**Target in-plane stress of ScAs (rock salt): scan over biaxial strain in the (001) plane**

This search looked for the biaxial strain in the (001) plane at which ScAs (rock salt) had an in-plane stress of -4.353 GPa, within 0.600 GPa. All runs used PBEsol in the unnamed code. Runs were limited to -2, -1, +1 and +2 %, and the answer was sought among these settings only.

At -1 %, the first calculation gave -2.517 GPa.

The result was too high, and it is known that more stretching needs more tensile stress. The search therefore moved to -2 %, which gave -5.349 GPa. Both -2 % and -1 % were run, and their results bracketed -4.353 GPa without either falling inside the tolerance. The nearer one was -2 %, which gave -5.349 GPa. Joining the two results by a straight line suggested that the target would be met at about -1.6 %.